**Finding the share of Al replaced by In at which GaAlP2 (Pm) attains a chosen lattice parameter c**

Using PBEsol in SIESTA 5.4.2, I searched for the share of Al replaced by In at which the calculated lattice parameter c of GaAlP2 (Pm) equals 11.41 Å to within 0.02 Å. Calculations can be carried out only at the following settings: 0, 25, 50, 75 and 100 %.

I began at 0 % and obtained 10.95 Å. My first run, at an end of the range of settings, fell short of the target. With every remaining setting on one side of it, I continued with 50 % and obtained 11.18 Å.

The last two runs, joined by a straight line, point to about 100 %. At 100 %, the closest available setting, I obtained 11.41 Å. This lies within the tolerance around the target of 11.41 Å, so I ended the search after three runs.